This part of the data set looks for a crystal among 17 crystals of space group R3m whose effective hole mass is 0.628 mₑ, to within 0.050 mₑ. Candidates are calculated one after the other with PBEsol in GPAW 26.7.0. Earlier calculations supply the minimum direct gap of the candidates, and the table below gathers these values.

| candidate | minimum direct gap (eV) |
|---|---|
| Na2Li2TeSe | 2.08 |
| TiSiC2 | 1.36 |
| Hf2NiPtGe2 | 1.26 |
| MgZnSe2 | 1.57 |
| K4ZnAsP | 0.96 |
| ScAgSe2 | 1.36 |
| CsGeBr3 | 0.41 |
| Mg2SeS | 2.61 |
| K2TeBr3Cl3 | 2.37 |
| MgPbSeS | 1.02 |
| Cd3Cu2P10 | 1.04 |
| LiAsSe2 | 1.20 |
| KPCO | 3.55 |
| AlBP2 | 1.44 |
| ZrHfGe2O6 | 3.54 |
| Ga2CS | 1.13 |
| BeHgS2 | 0.85 |

For crystals of space group R3m, earlier results show that the minimum direct gap and the effective hole mass mostly rise together, with a larger minimum direct gap usually meaning a larger effective hole mass. This pattern guided which candidates were tried.

The search begins with Cd3Cu2P10, and the calculation gives 0.305 mₑ. Being below the target, this calls for a larger minimum direct gap. The next candidate is therefore AlBP2, whose minimum direct gap of 1.44 eV leads to 0.346 mₑ. That result is too low, so the next candidate is a crystal with a larger minimum direct gap: Na2Li2TeSe, whose minimum direct gap is 2.08 eV. It gives 0.601 mₑ. That result matches the target of 0.628 mₑ, so this crystal is the one that was sought.